# On the biaxial strain in the (001) plane required for a chosen volume per atom in AlSb (zinc blende)

This study identifies, by calculation, the biaxial strain in the (001) plane required for the volume per atom of AlSb (zinc blende) to equal 29.128 Å³ within 0.060 Å³. All runs use PBEsol as implemented in Quantum ESPRESSO 7.5. The settings considered here are limited to -1.5, 0, +1.5 and +3 %.

An initial run at +1.5 % yields 29.581 Å³. The result to date is too high. It is established that stretching a crystal usually gives it more volume, so the search continues with -1.5 %, for which a value of 28.702 Å³ is obtained. A linear estimate from the two latest runs gives approximately 0.0 %. Running at the nearest available setting, 0 %, yields 29.155 Å³. Agreement with 29.128 Å³ is thus achieved within the tolerance, concluding the search after three runs.